This search looked for the pressure that brought the Fermi velocity of InAg2Au (Heusler) to 13.969 ×10⁵ m/s, with a tolerance of 0.050 ×10⁵ m/s, using SCAN in VASP. All structures used here had been relaxed beforehand with PBE. The set of settings at which runs could be made was restricted to 0, 3, 6 and 12 GPa.

At 0 GPa, the first run gave 13.341 ×10⁵ m/s. The first run sat at one end of the range of settings and fell short of the target. With settings left on one side only, 6 GPa was chosen next. It gave 13.985 ×10⁵ m/s. This met the tolerance, and no further runs were needed. In total, two runs were made.